We look for the biaxial strain in the (0001) plane that gives CaPb2I6 (P3m1) a band gap of 2.352 eV, to within 0.004 eV. Each run is a PBE+D3(BJ) calculation in GPAW. We may pick from -0.75, 0, +0.75 and +1.5 %. No other setting can be run.

The first run, at 0 %, gives 2.325 eV. Below target. To learn which way to move, a second run is made at +0.75 %. It gives 2.298 eV.

By a straight line through the last two points, the target lies at about -0.75 %. The run at -0.75 %, the nearest setting, gives 2.352 eV. Close enough. The target of 2.352 eV is reached, and the search ends after three runs.